At which pressure does the mean nearest-neighbour distance of Mo (bcc) come to 2.728 Å, within 0.001 Å? Calculations with PET-OMat-S, performed in UPET 0.3.1, are used to answer this. Only the following settings can be evaluated: 0, 1.5, 3 and 4.5 GPa.

A first calculation at 0 GPa yields 2.737 Å. With the result too high, the next setting is chosen on the side indicated by physics: pressure usually brings the atoms closer together. The run at 1.5 GPa returns 2.732 Å. A linear estimate from the last two runs places the target near 2.7 GPa. The run is therefore made at 3 GPa, the closest available setting, and gives 2.726 Å. The neighbouring settings 1.5 GPa and 3 GPa give results on either side of 2.728 Å, and both miss the tolerance. The best available setting is therefore 3 GPa, with 2.726 Å. On a straight line between the two results, the target corresponds to about 2.5 GPa.